Finding the crystal among crystals of space group P-6m2 that contain sulfur with the wanted degree of spin polarisation near the Fermi level

Among 12 crystals of space group P-6m2 that contain sulfur, we are looking for a degree of spin polarisation near the Fermi level of 38 %, within 1 %, calculating one candidate after another with PBE in CP2K. For the geometry, we relied on structures relaxed earlier with PBE+D3(BJ).

For guidance we have the mean atomic mass of all candidates, as follows:

```
candidate  mean atomic mass (u)
ZrReTe2S2                    99
NbReS4                       68
VReTe2S2                     93
VMoTe2S2                     78
TaReS4                       83
VMoS4                        46
VWTe2S2                      92
ReTeS                       115
TiWTe2S2                     92
TiTeS                        69
NbVSe2S2                     61
ReSnTe2S2                   104
```

Among crystals of space group P-6m2 that contain sulfur, a higher mean atomic mass has mostly gone with a lower degree of spin polarisation near the Fermi level in earlier results, so that is our guide here.

First up is TaReS4, with a degree of spin polarisation near the Fermi level of 12 %. Since we fell short, the next candidate is NbVSe2S2, whose mean atomic mass is lower at 61 u. It comes out at 28 %. The straight line through the last two results reaches the target at a mean atomic mass of about 47 u, so VMoS4, with 46 u, is next. It comes out at 38 %. This is the one we were looking for, found after three runs.